This section records a search for the pressure at which the lattice parameter c of Al2GaSb2As (Imm2) equals 5.843 Å to within 0.008 Å. All runs used PBEsol in Quantum ESPRESSO. Only the settings 0, 1.5, 3, 4.5 and 6 GPa are open to calculation here.

A first calculation at 6 GPa gives 5.809 Å.
The current value is too low. From physics, pressure usually shortens the lattice parameters. The next setting is therefore 4.5 GPa, and there the value is 5.845 Å.
With this result the search is finished, after two runs in total.
An interpolation between the runs gives about 4.58 GPa for exactly 5.843 Å.